Among 11 crystals of four elements, a crystal with a minimum direct gap of 0.766 eV, within 0.100 eV, is sought. Each candidate is calculated in turn with r2SCAN using the unnamed code.

The volume per atom of each candidate is known from earlier calculations and is listed below.

```
candidate           volume per atom (Å³)
YSc2AlN4 (I4/mmm)                   11.6
CaMgBiF (P4/nmm)                    22.4
MgHfAl2O6 (R3)                       9.7
KScSn2O6 (P4/mmm)                   12.7
Sr2NbInO6 (P4/mmm)                  13.8
Mg2HfGeSe6 (R3)                     23.5
Mg2GaAgS4 (I-42m)                   22.1
Ga2Cu2Se3S (C2)                     21.0
LaAl2BiO6 (R32)                     10.8
Cd5HgSeS5 (P31m)                    26.0
YGa2BN4 (P3m1)                      11.6
```

The choice of candidates follows a trend seen in earlier results for crystals of four elements, where a larger volume per atom mostly goes with a smaller minimum direct gap.

The search starts with KScSn2O6, which gives 2.796 eV.

This is above the target, so the next candidate has a larger volume per atom: Ga2Cu2Se3S, with a volume per atom of 21.0 Å³. It gives 0.735 eV.

The result agrees with the target of 0.766 eV within the tolerance. The search ends with this crystal.